We ask at which pressure the lattice parameter a of FeCoNi2 (R3m) reaches 3.9445 Å, within 0.0030 Å, and answer this with EAM calculations in LAMMPS. It should be kept in mind that the calculations were restricted to 0, 1.5, 3 and 6 GPa.

A first calculation at 1.5 GPa gives a value of 3.9834 Å. The current value is too high, and the physics offers a clear guide here: pressure usually shortens the lattice parameters. Following this, the search turns to 6 GPa, where the value is 3.9441 Å. That result is close enough to the target, so no further runs are needed. In total the search took two runs. Interpolated between the runs, the setting for exactly 3.9445 Å is about 5.95 GPa.